Which of 12 crystals that contain silicon has a Fermi velocity of 9.31 ×10⁵ m/s, within 0.40 ×10⁵ m/s? Candidates are run in turn with PBE in ABINIT. All structures were first relaxed with PBEsol and then used as input.

Values of mean atomic mass, available for all candidates, are given in the following table.

```
candidate,structure,mean atomic mass (u)
VNiSi,half-Heusler,45.91
CoSi,CsCl type,43.51
PtSi,wurtzite,111.58
HfTaSi2,Pmmm,103.90
WSi2,P6/mmm,80.00
CoSi,zinc blende,43.51
HfMoSi,P3m1,100.84
FeSi,CsCl type,41.97
Ti2SiGe,C2/m,49.11
CdSi2,R-3m,56.19
SiPb,I-4m2,117.64
WSi2,fluorite,80.00
```

Among crystals that contain silicon, a higher mean atomic mass has mostly gone with a higher Fermi velocity in earlier results, and the search uses this to choose the next candidate.

Run 1: Ti2SiGe, 3.71 ×10⁵ m/s.

Since the result is below target, HfMoSi is chosen for its higher mean atomic mass of 100.84 u. It gives 4.11 ×10⁵ m/s.

This is too low, so a crystal with a higher mean atomic mass is next: SiPb, with 117.64 u. It gives 12.12 ×10⁵ m/s.

The last two results, joined by a straight line, point to a mean atomic mass of roughly 111.75 u. Next: PtSi (111.58 u), result 9.34 ×10⁵ m/s.

This crystal meets the target, and no further candidates need to be checked.